We searched for the biaxial strain in the (001) plane that gave MnGaCu2Se4 (I-4) a mean nearest-neighbour distance of 2.4222 Å, within 0.0007 Å. The calculations used PET-OMat-S in UPET. Runs were possible only at -1.6, -0.8, 0, +0.8 and +1.6 %.

At 0 %, the first run gave 2.4309 Å.

Stretching a crystal usually moves its atoms apart. The value so far was too high, so this fixed the side to search. We ran -0.8 % and obtained 2.4268 Å.

A linear estimate put the target at about -1.70 %. The next run used -1.6 %, the nearest setting. Result: 2.4222 Å.

This lay within the tolerance of the target, so we stopped.